At what strain along [11-20] under uniaxial stress does the uniaxial stress of CdHgS2 (P3m1) reach -0.9 GPa, to within 0.1 GPa? In this example we answer that question with PBEsol calculations in VASP 6.6.1. Runs are possible at -2, -1, +1 and +2 %, and at no other settings in between or beyond these.

We begin at +1 %, which gives 0.5 GPa. At the moment the value is too high. It helps to recall that more stretching needs more tensile stress. Following this, we choose -2 %, and the result is -0.9 GPa. This lies within the tolerance, so the search is finished after two runs.